### Mo2SeS3 (P2_1/m): adjusting biaxial strain in the (001) plane to reach a given density

Target: a density of 5.553 g/cm³ for Mo2SeS3 (P2_1/m), to within 0.020 g/cm³, by varying the biaxial strain in the (001) plane. Calculations were done with LDA in CP2K 2026.2. Only -2.4, -1.2, 0, +1.2 and +2.4 % can be used as settings for the runs.

Starting at +1.2 %, we obtain 5.646 g/cm³. Because stretching a crystal usually lowers its density, a result that is too high calls for a move towards +2.4 %. That run gives 5.544 g/cm³.

Close enough to 5.553 g/cm³, so the search is complete. Interpolated between the runs, +2.29 % would give 5.553 g/cm³ exactly.